**Target in-plane stress of TiO2 (P4_2/mnm) via control of biaxial strain in the (100) plane**

Target: in-plane stress of TiO2 (P4_2/mnm) equal to -4.1 GPa, tolerance 1.0 GPa. Variable: biaxial strain in the (100) plane. Method: PBE. Program: VASP. Runs are available only at the following settings: -3, -1.5, +1.5 and +3 %.

Starting at +1.5 %, the result is 4.8 GPa.

As more stretching needs more tensile stress, a value that is too high indicates on which side to continue. The next run uses -1.5 % and yields -4.7 GPa.

This meets the target within the tolerance, which concludes the search.

The exact target value of -4.1 GPa lies at about -1.31 %, according to interpolation between runs.